### Finding the strain along [1-100] under uniaxial stress that gives AlP (wurtzite) a target band gap

Calculations with G0W0@PBE in VASP are used to find out at which strain along [1-100] under uniaxial stress the band gap of AlP (wurtzite) equals 2.567 eV, to within 0.010 eV. Before these calculations, the structures had been relaxed with a different method, PBE. Only the settings 0, +1, +2 and +3 % can be computed.

A first run is made at 0 %. It gives 2.760 eV.

Because the first run was made at an extreme setting and came out too high, every remaining choice lies on one side of it. The workflow therefore moves to +1 %, and this run returns 2.664 eV.

A linear estimate from the last two results places the target near +2.0 %. The next run is therefore at +2 %, the closest setting available, and it gives 2.567 eV.

With this result inside the tolerance, the workflow stops, having used three runs in total.